The question is at which share of Se replaced by S the volume per atom of ZrSe2 (CdI2 type) reaches 22.459 Å³, within 0.100 Å³. Calculations with rev-vdW-DF2 in VASP answer it. The set of accessible settings is limited to 0, 25, 50, 75 and 100 %.

A first run at 25 % gives 24.538 Å³. The value is too high. A single run cannot show the direction. So a second run is made at 75 %, giving 23.151 Å³. A linear estimate from the last two runs gives about 100 %. The closest setting available is 100 %. The run there gives 22.390 Å³. This lies within the tolerance. The search ends after three runs.